Goal: find the pressure at which Si5Ge3Sn2C4 (R3m) has a mean nearest-neighbour distance of 2.105 Å, within 0.001 Å. We use rev-vdW-DF2 calculations in VASP. Values are available at 0, 0.5, 1 and 1.5 GPa. Other settings have no entries.

The first run, at 0 GPa, gives 2.113 Å. The current value is too high. The next setting is 1 GPa, because pressure usually brings the atoms closer together. The result is 2.108 Å. Drawing a straight line through the last two results puts the target near 1.60 GPa. The closest setting we can use is 1.5 GPa. The result is 2.105 Å. The target is met within the tolerance. The search ends after three runs.

The following table gives every run in order.

```
pressure (GPa),mean nearest-neighbour distance (Å)
0,2.113
1,2.108
1.5,2.105
```